Finding the biaxial strain in the (111) plane that gives HfN (rock salt) a chosen mean nearest-neighbour distance

For HfN (rock salt) I look for the biaxial strain in the (111) plane at which the mean nearest-neighbour distance comes to 2.273 Å, within 0.002 Å, using PBEsol calculations in GPAW. Runs are possible at 0, +1.2, +2.4 and +3.6 %, and at no other settings.

My first calculation is at 0 %. It gives 2.253 Å. So far the result is too low, and I know that stretching a crystal usually moves its atoms apart. That points me to +1.2 %. It gives 2.263 Å. The linear estimate from the last two runs is about +2.4 %. The nearest setting I can use is +2.4 %, and there I obtain 2.274 Å. The result lies within the tolerance of the target, so I am done after three runs.